### Picking one of the films with (001) faces by its ionisation energy

We have 10 films with (001) faces. We want one with an ionisation energy of 8.4 eV, give or take 0.1 eV. Each candidate is calculated in turn, using HSE06@PBE in GPAW. Keep in mind where the structures come from. They were relaxed earlier with r2SCAN. Earlier calculations give the band gap of each candidate. They are listed below.

| candidate | crystal structure | film | band gap (eV) |
|---|---|---|---|
| BaMoS4(001) | I4_1/a | 12.2 Å | 2.23 |
| AgBr(001) | rock salt | 14.2 Å | 2.07 |
| MgZnO2(001) | – | 8 Å, Zn at the surface | 3.13 |
| KNaTe(001) | Pnma | 18.5 Å | 2.57 |
| CsI3(001) | Pnma | 5.0 Å | 3.02 |
| InCl(001) | Cmcm | 13.4 Å | 2.31 |
| CaMoO4(001) | I4_1/a | 11.3 Å | 5.19 |
| AgReO4(001) | I4_1/a | 8.5 Å | 3.72 |
| MgF2(001) | rutile | 7.5 Å | 8.14 |
| HfO2(001) | P2_1/c | 13.1 Å | 5.55 |

Among films with (001) faces, a larger band gap mostly goes with a higher ionisation energy. This guides our choice.

First up: CsI3(001). We get an ionisation energy of 6.7 eV. With the result below the target, the search moved to CaMoO4(001), whose band gap is larger at 5.19 eV, and obtained 8.6 eV. Above the target, so the next candidate should have a smaller band gap. AgReO4(001), at 3.72 eV, gives 8.5 eV. This crystal is the one we were looking for.